For NbAlO4 (C2/m), I searched for the biaxial strain in the (001) plane that brings the minimum optical phonon frequency to 126 cm⁻¹ ± 1 cm⁻¹. All runs used PBE in the unnamed plane-wave code. Calculations can be carried out at -4.5, -3, -1.5 and 0 % and at no other setting.

I began with a run at -4.5 %, which gave 132 cm⁻¹. I started at the end of the available range and got a value that was too high. That leaves only the settings on one side, and I continued with -1.5 %, which gave 126 cm⁻¹. The result lies within the tolerance of the target, so no further runs are needed.